The question here is which of 9 sheets that contain gallium reaches a minimum direct gap of 1.99 eV, within 0.03 eV. Candidates are calculated one after the other with PBE, using SIESTA 5.4.2. Earlier calculations give the mean nearest-neighbour distance for every candidate, as shown in the following table.

<table>
<tr><th>candidate</th><th>mean nearest-neighbour distance (Å)</th></tr>
<tr><td>GaS</td><td>2.3768</td></tr>
<tr><td>Ga2SeS</td><td>2.4500</td></tr>
<tr><td>Ga2TeSe</td><td>2.5545</td></tr>
<tr><td>GaSe</td><td>2.4994</td></tr>
<tr><td>GaInSeS</td><td>2.5510</td></tr>
<tr><td>GaTlSeS</td><td>2.5838</td></tr>
<tr><td>GaSBr</td><td>2.4852</td></tr>
<tr><td>GaIn3S4</td><td>2.4949</td></tr>
<tr><td>GaIn3Te4</td><td>2.7772</td></tr>
</table>

Among sheets that contain gallium, earlier results suggest that the minimum direct gap mostly falls as the mean nearest-neighbour distance rises. The search uses this to choose the next candidate.

For the first candidate, GaSe, the calculation gives 1.84 eV.

That is below the target. The next candidate therefore has a smaller mean nearest-neighbour distance: GaSBr, at 2.4852 Å, which gives 1.60 eV.

Against the rule of thumb, the result moved away from the target with GaSBr. The mean nearest-neighbour distance does not account for everything, so the search goes on. To bring the result up, the search picks a crystal with a smaller mean nearest-neighbour distance: GaS (2.3768 Å). It gives 2.49 eV.

Drawing a straight line through the last two points gives a mean nearest-neighbour distance of roughly 2.4377 Å for the target, and the nearest remaining candidate, Ga2SeS (2.4500 Å), yields 2.01 eV.

This crystal fits the search, and no further candidates are needed.